This workflow searches 11 cadmium-doped crystals for a substitution energy of 0.29 eV, accepting results within 0.07 eV. Each candidate is calculated in turn with PBE in GPAW.

For reference, the table below lists the change in volume per atom of every candidate, taken from earlier calculations.

| candidate | crystal structure | defect | change in volume (%) |
|---|---|---|---|
| AlCu3 | Cu3Au type | Cd-doped, cell of 32 atoms | 2.3 |
| LiZnSb | Pmmn | Cd-doped, +0.5% biaxial strain in the (100) plane, cell of 24 atoms | 2.0 |
| NaYS2 | R-3m | Cd-doped, cell of 28 atoms | -0.3 |
| Ta2Ga3 | P4/m | Cd-doped, cell of 30 atoms | 0.8 |
| Ti2GaAs3 | P-6m2 | Cd-doped, cell of 24 atoms | -1.4 |
| Al2In3As3P2 | R3m | Cd-doped, cell of 30 atoms | -0.2 |
| ZnGeAs2 | I-42d | Cd-doped, cell of 32 atoms | 1.4 |
| MgCuP | Pnma | Cd-doped, cell of 24 atoms | 4.2 |
| AlInBAs3 | P3m1 | Cd-doped, cell of 24 atoms | -1.3 |
| LiZn | Fd-3m | Cd-doped, cell of 32 atoms | 1.8 |
| In2CuAgTe4 | I-4 | Cd-doped, cell of 32 atoms | -0.7 |

Among cadmium-doped crystals, a larger change in volume per atom has mostly gone with a higher substitution energy in earlier results. The search uses this to decide which candidate to try.

For the first candidate, Cd-doped NaYS2, the result is 2.66 eV. Too high. The next choice is Cd-doped Ti2GaAs3, whose change in volume per atom of -1.4 % is smaller, and it yields -0.18 eV. A linear estimate from the last two results suggests a change in volume per atom of roughly -1.2 %. The nearest remaining candidate is Cd-doped AlInBAs3, at -1.3 %, which yields 0.31 eV. This crystal meets the target of 0.29 eV, which concludes the search after three runs.